We are given 10 crystals that contain zirconium and need one with a Debye temperature of 564 K, to within 8 K. Candidates are calculated one by one using PET-OMat-S in UPET. The candidates, with their known mean atomic mass, are:

```
candidate,structure,mean atomic mass (u)
Zr2Nb2MoC5,R-3m,52.4
ZrW3N4,C2/m,87.3
ZrRuSb,P31m,104.7
Zr2Hf3N5,R-3m,78.8
Zr3HfN4,R-3m,63.5
Zr2TaN3,P-3m1,67.6
Zr2Hf3C5,C2/m,77.8
Zr4Ni7Ge6,Im-3m,71.3
Zr2Hf2VN5,R-3m,66.0
ZrHfC,Pmn2_1,93.9
```

For crystals that contain zirconium, a higher mean atomic mass mostly goes with a lower Debye temperature, as earlier results show. We use this to choose. To start, we take Zr2Hf3N5, which gives 504 K. Too low, then. Next is Zr4Ni7Ge6, whose mean atomic mass of 71.3 u is lower, and it yields 374 K. Here the rule of thumb fails: Zr4Ni7Ge6 lies further from the target, so more than mean atomic mass matters. The search proceeds. As the value falls short of the target, the next candidate should have a lower mean atomic mass. This is Zr2Nb2MoC5, at 52.4 u, which gives 670 K. By a straight line through the two latest results, the target lies near a mean atomic mass of 59.2 u. Trying Zr3HfN4 (63.5 u) gives 559 K. Since this crystal meets the target, the search is complete after four runs.